We determine, through calculations with PBE+D3(BJ) in GPAW, the biaxial strain in the (010) plane at which the mean nearest-neighbour distance of W3MoSe8 (Pmm2) equals 2.5288 Å within 0.0009 Å. Runs were possible at -1.5, -0.75, 0, +0.75 and +1.5 % and at no other settings, which limits the question to these points.

At 0 %, the initial run gives 2.5313 Å.

The value so far was too high. Because stretching a crystal usually moves its atoms apart, the next run used −0.75 %, which gave 2.5268 Å.

No setting reached the target. The neighbouring settings −0.75 % and 0 % bracket 2.5288 Å, but neither result falls within the tolerance. The closer of the two is −0.75 %, at 2.5268 Å, and a straight line between the two results reaches the target at about −0.42 %.